Search for the pressure that gives MgGeN2 (P3m1) the wanted minimum direct gap

For MgGeN2 (P3m1), the pressure was sought at which the calculated minimum direct gap equals 0.293 eV within 0.010 eV. All runs used PBEsol in GPAW. Only the settings 2, 4, 6 and 8 GPa were accessible in the calculations.

The search begins at 6 GPa, where the result is 0.329 eV. Because the value is too high and one point alone gives no direction, the next run is placed at 4 GPa. It yields 0.267 eV. Between the adjacent settings 4 GPa and 6 GPa the results enclose 0.293 eV without either lying within the tolerance. A linear estimate between them gives about 4.8 GPa. The closest of the computed results is 0.267 eV, obtained for 4 GPa.